Share of As replaced by Sb as a handle on the mean nearest-neighbour distance of Tl3AsS3 (R3m)

What we want is the share of As replaced by Sb at which Tl3AsS3 (R3m) has a mean nearest-neighbour distance of 2.6174 Å, give or take 0.0050 Å. To find it, we run MACE-MPA-0 calculations in MACE. The runs available to us cover 0, 33.3, 66.7 and 100 %, and nothing in between.

First we try 100 %, which gives 2.7095 Å. Look at where we started: an end of the range, and the value was already too high. Only one direction is left, so we go to 66.7 %, which gives 2.6759 Å.

A straight line through the last two runs hits the target at about 9 %. The nearest available setting is 0 %, and there we get 2.6178 Å. So we are within the tolerance of the target and can stop here.